At what biaxial strain in the (0001) plane is the density of InN (wurtzite) equal to 6.85 g/cm³, within 0.01 g/cm³? PBEsol calculations in Quantum ESPRESSO 7.5 give the answer. Calculations can be done at -1.2, 0, +1.2 and +2.4 % and at no other setting.

First run: 0 %, result 6.95 g/cm³. The value so far is too high. Since stretching a crystal usually lowers its density, the next setting is +2.4 %. It gives 6.76 g/cm³.

A straight line through the last two runs reaches the target at about +1.3 %. The nearest available setting is +1.2 %, which gives 6.85 g/cm³. This is within the tolerance of the target, so the search ends.